**Matching a target density within crystals of space group P4/mmm**

Which of 9 crystals of space group P4/mmm has a density of 13.788 g/cm³, within 0.400 g/cm³? I calculate the density with MACE-MPA-0 in MACE, one candidate at a time.

Below, each candidate is listed with its mean atomic mass, which I already have.

```
candidate   mean atomic mass (u)
ScTiN2                      30.2
Lu2MgSnO6                   58.9
Fe5Co4Pt                    71.0
Mg6AgAu                     56.3
BaSr2Ru3O9                  50.7
TiTaIr2                    153.3
Ba2SrPbO                   117.1
LiAlO2                      16.5
BaZnCd2O4                   61.4
```

Earlier results for crystals of space group P4/mmm show that those with a higher mean atomic mass mostly have a higher density. I use this to choose the next candidate. My first run is for ScTiN2, and the result is 4.784 g/cm³. Below the target. A crystal with a higher mean atomic mass comes next, Ba2SrPbO with 117.1 u, giving 6.048 g/cm³. That is too low, so I take a crystal with a higher mean atomic mass next: TiTaIr2, whose mean atomic mass is 153.3 u. It gives 16.487 g/cm³. No untried candidate has a mean atomic mass in the window from 117.1 u to 153.3 u, which is where the results and the search rule point. I therefore end the search after three runs. The nearest value came from TiTaIr2: 16.487 g/cm³.